## Selecting one of the crystals of space group P-1 by maximum zone-centre phonon frequency without LO shift

The aim was to find, among 12 crystals of space group P-1, one whose maximum zone-centre phonon frequency without LO shift is 921.61 cm⁻¹ to within 20.00 cm⁻¹. I used PET-MAD-S 1.6 in UPET 0.3.1 and calculated one candidate at a time. Earlier calculations give the mean nearest-neighbour distance of all candidates, as listed below.

| candidate | mean nearest-neighbour distance (Å) |
|---|---|
| TaVO5 | 1.7944 |
| Ta2NbWS8 | 2.4141 |
| TaVSe5 | 2.4308 |
| YW6P4Cl4 | 2.4981 |
| AlCuPt2F12 | 1.8846 |
| AlAuPt2F12 | 1.8922 |
| VCdBiO6 | 1.8877 |
| KTlAs2F12 | 1.8877 |
| LuNb4AgO12 | 1.8756 |
| HfNF | 2.0566 |
| LuAgSb4O12 | 1.9728 |
| Cs2SiTe4 | 2.8977 |

For crystals of space group P-1, earlier results indicate that a larger mean nearest-neighbour distance mostly goes with a smaller value of maximum zone-centre phonon frequency without LO shift, and I chose the candidates with this in mind. The first candidate is LuAgSb4O12, and its maximum zone-centre phonon frequency without LO shift comes out as 794.30 cm⁻¹. Too low, so I looked for a smaller mean nearest-neighbour distance and took LuNb4AgO12 (1.8756 Å). The result is 953.85 cm⁻¹. The linear estimate from the last two results is a mean nearest-neighbour distance of about 1.8952 Å. Among the remaining crystals, AlAuPt2F12 with 1.8922 Å is nearest, and its result is 626.34 cm⁻¹. That is too low, so I turned next to a crystal with a smaller mean nearest-neighbour distance: VCdBiO6, whose mean nearest-neighbour distance is 1.8877 Å. It gives 903.64 cm⁻¹. This crystal meets the target of 921.61 cm⁻¹, and I ended the search here.